The question is at which share of O replaced by N the gap between filled and empty levels of HfSn3O8 (C2/m) reaches 1.714 eV, within 0.040 eV. Calculations with PBE in the unnamed plane-wave code answer it. Runs are available only at the following settings: 0, 4.17, 6.25 and 12.5 %.

The first run, at 12.5 %, gives 0.892 eV. The opening run used the extreme setting at one end. Its value lay below the target. The remaining candidates all lie on one side of it. Of these, 6.25 % comes next. It yields 0.980 eV. The direction was right, the step too short. A run at 4.17 % goes further. The result is 1.052 eV. The value moved toward the target without reaching it. The next setting is 0 %. It yields 1.698 eV. The tolerance is met. The search is complete after four runs.